Let us find the biaxial strain in the (001) plane at which RuSb2 (Pnnm) reaches an in-plane stress of 3.5 GPa, to within 0.7 GPa. We try settings one at a time, calculating each with VASP 6.6.1 at the PBEsol level. Keep in mind that results can be obtained for -2, -1, +1 and +2 % only, so those are the settings we can check.

We start at -2 %. The result is -7.4 GPa.

The current value is too low, and more stretching needs more tensile stress. Both together point to -1 % as the next setting. Running it gives -3.6 GPa.

The last two runs define a straight line that meets the target at around +0.9 %. At +1 %, the closest setting, we get 3.3 GPa.

That is close enough to the target of 3.5 GPa, and we can stop.